Search over share of Te replaced by S for a chosen heat capacity at 300 K of CdTe (zinc blende)

For CdTe (zinc blende) we search for the share of Te replaced by S that gives a heat capacity at 300 K of 24.44 J/(K·mol of atoms) within 0.06 J/(K·mol of atoms). Each run is a PBEsol calculation in VASP. The setup allows runs at 0, 25, 50, 75 and 100 % and at nothing in between.

Starting point: 100 %, which gives 23.16 J/(K·mol of atoms). The first run sat at one end of the available range and came out too low, so only settings on one side remain. The next run uses 50 % and gives 23.90 J/(K·mol of atoms). From the last two runs, a straight line predicts the target at roughly 14 %. The nearest setting on offer is 25 %. It yields 24.16 J/(K·mol of atoms). Going further in the same direction, we run at 0 % and obtain 24.42 J/(K·mol of atoms). This is within the tolerance, and the search is complete after four runs.

The table below collects every run mentioned so far, kept in the order it was carried out.

| share replaced (%) | isobaric heat capacity at 300 K (J/(K·mol of atoms)) |
|---|---|
| 100 | 23.16 |
| 50 | 23.90 |
| 25 | 24.16 |
| 0 | 24.42 |